VWSi2Ge2 (Cmmm): density of states near the Fermi level controlled by thickness of a film with (010) faces

Question: at which thickness of a film with (010) faces does the density of states near the Fermi level of VWSi2Ge2 (Cmmm) reach 0.60 states/eV per atom, within 0.03 states/eV per atom? Calculations with WC in SIESTA 5.4.2 answer it. Structures had been relaxed with PBE before these calculations. The accessible settings are limited to 4, 8, 12 and 16.1 Å.

At 12 Å the first run gives 0.53 states/eV per atom. The result falls short of the target. A second run, at 4 Å, shows the direction and gives 1.24 states/eV per atom. The runs at 4 Å and 12 Å bracket the target. A run at 8 Å, between them, gives 0.60 states/eV per atom. That is within the tolerance. The search stops here, after three runs.